## Matching a chosen ionisation energy within films with (11-20) faces that contain tin

Of 12 films with (11-20) faces that contain tin, one is sought whose ionisation energy is 4.772 eV, within 0.050 eV. Runs use PBE in GPAW, one candidate after another. From earlier calculations, the candidates have the following values of band gap.

```
candidate        crystal structure              film  band gap (eV)
CdSnS3(11-20)                  R-3             6.6 Å          1.525
BeSnAs2(11-20)                 R3m             4.0 Å          0.819
GeSn2Pb(11-20)                P3m1             4.6 Å          0.162
SiSn3(11-20)                   R3m   6.7 Å, H-capped          1.001
GeSnTeSe(11-20)                R3m            19.1 Å          0.509
ZnSnAsP(11-20)                 R3m             4.1 Å          1.136
Si3Sn(11-20)                  P3m1  12.2 Å, H-capped          0.847
MgSnN2(11-20)                 P3m1             3.5 Å          1.240
SnC(11-20)                wurtzite   5.4 Å, H-capped          2.934
SiGe3Sn2(11-20)               P3m1   8.5 Å, H-capped          0.795
SnPbSe2(11-20)                R-3m             4.3 Å          1.275
GeSn2C(11-20)                  R3m             6.0 Å          0.171
```

Among films with (11-20) faces that contain tin, a larger band gap has mostly gone with a higher ionisation energy in earlier results. The search uses this as a guide, within films with (11-20) faces that contain tin.

1. The first candidate is ZnSnAsP(11-20), with an ionisation energy of 5.312 eV.
2. That is too high, so next comes a crystal with a smaller band gap: GeSnTeSe(11-20), at 0.509 eV. It gives 4.636 eV.
3. Linear estimate from the last two results: a band gap of about 0.635 eV. The closest remaining candidate is SiGe3Sn2(11-20), at 0.795 eV. It gives 4.555 eV.
4. SiGe3Sn2(11-20) does not follow the guide: its result is further off. Band gap alone does not decide the matter, and the search continues. Since the value is too low, SiSn3(11-20) is chosen for its larger band gap of 1.001 eV. Its result is 4.745 eV.

The crystal matches the target of 4.772 eV, so no further crystals need checking.